Calculations with r2SCAN in the unnamed plane-wave code are made one candidate at a time to find which of 9 crystals that contain nitrogen has an elastic constant C44 of 67.78 GPa, within 3.00 GPa. For each candidate, the volume per atom from previous calculations is given in the table below.

| candidate | structure | volume per atom (Å³) |
|---|---|---|
| Lu2Si3N4O3 | P-42_1m | 11.43 |
| Al6AsN5 | P31m | 11.90 |
| Ga2InN3 | P6_3mc | 12.73 |
| TiNbCN | P4/mmm | 10.42 |
| La3AlN | Pm-3m | 26.51 |
| Al5GaN6 | P31m | 10.57 |
| Ti3InN4 | Pm-3m | 10.36 |
| TiNb2CN2 | P-6m2 | 10.72 |
| ZrTiN2 | P4/mmm | 10.92 |

In earlier results for crystals that contain nitrogen, the elastic constant C44 is mostly lower when the volume per atom is larger. This relation is used to select the next candidate.

For Al5GaN6, the first candidate, the elastic constant C44 comes out as 117.31 GPa. This is above the target, so the next candidate has a larger volume per atom: Al6AsN5, with a volume per atom of 11.90 Å³. It gives 94.93 GPa. A linear estimate based on the last two results points to a volume per atom of about 13.51 Å³, and Ga2InN3, the nearest remaining candidate at 12.73 Å³, yields 69.86 GPa. The result agrees with the target of 67.78 GPa within the tolerance. The search ends with this crystal.